# Search for the biaxial strain in the (11-20) plane at which BaSrO2 (R-3m) reaches a given mean nearest-neighbour distance

The search looks for the biaxial strain in the (11-20) plane that brings the mean nearest-neighbour distance of BaSrO2 (R-3m) to 2.5963 Å within 0.0050 Å, using rigid-ion Morse calculations in LAMMPS. Each run must use one of the following settings: -3.6, -2.4, -1.2 and 0 %.

At 0 %, the first calculation gives 2.6303 Å. The value is too high, and stretching a crystal usually moves its atoms apart. The next setting is therefore -1.2 %, with a result of 2.5968 Å. This is within the tolerance, so the search ends.